The target was an electron affinity of 3.44 eV, within 0.03 eV, for SiGe2Sn (I-42d), to be reached by choosing the thickness of a hydrogen-capped film with (110) faces. The calculations were done with PBEsol in GPAW. Runs were possible only at 4.1, 6.2, 8.2 and 10.3 Å.

A first run was made at 6.2 Å, giving 3.39 eV.

The value fell short of the target, and one run alone gave no direction. A run at 8.2 Å followed and gave 3.46 eV. The result matched the target of 3.44 eV within the tolerance, and no further runs were made.